Among 12 films with (11-20) faces, one with a surface energy within 0.080 J/m² of 1.482 J/m² is sought. Calculations are performed with PET-MAD-S 1.6 in UPET for a single candidate at a time.

For each candidate, the mean nearest-neighbour distance is available from earlier calculations. The values are as follows.

```
candidate          crystal structure   film  mean nearest-neighbour distance (Å)
Zn5Se2S3(11-20)                  R3m  5.8 Å                                 2.31
GeSnC2(11-20)                    R3m  3.4 Å                                 1.73
MgZn3CdSe5(11-20)                R3m  6.1 Å                                 2.44
TaMoC2(11-20)                  P-6m2  5.9 Å                                 2.09
TiRh(11-20)                  WC type  8.6 Å                                 2.56
Zn2TeSe(11-20)                  P3m1  8.3 Å                                 2.46
Zn2Hg2SeS3(11-20)               P3m1  8.2 Å                                 2.37
SiC2(11-20)                     P3m1  4.4 Å                                 1.64
CsMgCl3(11-20)              P6_3/mmc  7.4 Å                                 2.67
HgZnTe2(11-20)                   R3m  6.8 Å                                 2.65
MoSiC2(11-20)                 P6_3mc  7.7 Å                                 1.88
ScAlN2(11-20)                  P-6m2  3.5 Å                                 1.94
```

The choice of candidates is guided by earlier results for films with (11-20) faces, in which a larger mean nearest-neighbour distance mostly accompanies a lower surface energy.

The first calculation, for HgZnTe2(11-20), gives 0.262 J/m².

Since the result is too low, the search moves to a smaller mean nearest-neighbour distance. The candidate Zn5Se2S3(11-20), whose mean nearest-neighbour distance is 2.31 Å, gives 0.497 J/m².

This is too low, so a crystal with a smaller mean nearest-neighbour distance is taken next. The choice is ScAlN2(11-20), with a mean nearest-neighbour distance of 1.94 Å, and it gives 1.507 J/m².

This result matches the target within the tolerance, so the crystal is the one being looked for. The search required three runs.